At which strain along [001] under uniaxial stress does the volume per atom of AlCu (P-1) attain 13.317 Å³, within a tolerance of 0.010 Å³? This question is addressed by EAM calculations in LAMMPS 22 Jul 2025. In the present work, only the settings -2, -1, 0, +1 and +2 % were accessible to calculation.

We begin at 0 %, which gives 13.443 Å³. The value obtained so far is too high. Since stretching a crystal usually gives it more volume, the next run used -2 %, which gave 13.315 Å³. This value lies within the tolerance, and the search therefore ends after two runs.